Using SevenNet-l3i5+D3(BJ) in SevenNet, we look for the share of Se replaced by I at which the lattice parameter c of ZrSn3Se8 (P-3m1) equals 6.27 Å to within 0.01 Å. Only the settings 0, 4.17, 6.25 and 12.5 % can be computed, and the search is restricted to these values.

We start at 12.5 % and obtain 6.42 Å. Because the first run already sat at the end of the range and came out too high, every remaining setting lies on one side of it. We therefore continued with 6.25 % and obtained 6.30 Å. A straight line through the last two runs reaches the target at about 4.7 %. The nearest available setting is 4.17 %, which gives 6.27 Å. The search stops at 4.17 %, where the result of 6.27 Å meets the target. It took three runs in all.